I searched 8 crystals of space group I-42d for a minimum direct gap of 0.4 eV, with a tolerance of 0.1 eV, calculating one candidate at a time with PBEsol+D3(BJ) in GPAW. The crystal structures come from a prior PBEsol relaxation.

These are the candidates and their mean atomic mass, which I already had.

```
candidate  mean atomic mass (u)
MgSiAs2                    50.6
GeS2                       45.6
SnS2                       60.9
GaCuTe2                    97.1
SiS2                       30.7
GaCuSe2                    72.8
ZnSiP2                     38.9
GaCuS2                     49.3
```

I chose the next candidate using a trend from earlier results: for crystals of space group I-42d, a higher mean atomic mass mostly means a smaller minimum direct gap. I started with ZnSiP2, which gives 1.2 eV. This is too high, so a crystal with a higher mean atomic mass is next: MgSiAs2, with 50.6 u. It gives 1.1 eV. Since the value is too high, the next choice is SnS2, whose mean atomic mass is higher at 60.9 u. The result is 1.7 eV. That result for SnS2 goes against the trend, so the mean atomic mass alone doesn't decide it. I continued from this point. With the value too high, the next candidate is GaCuTe2, with a higher mean atomic mass (97.1 u). It yields 0.4 eV. So this crystal is the answer, after four runs.